Task: find the strain along [100] under uniaxial stress at which the mean nearest-neighbour distance of PdPt3Si2Ge2 (Pm) reaches 2.4364 Å, within 0.0004 Å. Each trial is a PET-OMAD-S calculation in UPET. Keep in mind that calculations are possible at -1.6, -0.8, 0, +0.8 and +1.6 % only.

Starting at +0.8 %, the result is 2.4409 Å.

So far the result is too high, and it is known that stretching a crystal usually moves its atoms apart. The search therefore continues with 0 % and obtains 2.4387 Å.

Taking a straight line through the last two points, the target falls at about −0.84 %. Running at the nearest setting, −0.8 %, gives 2.4362 Å.

That is close enough to 2.4364 Å: −0.8 % gives 2.4362 Å, and three runs were needed.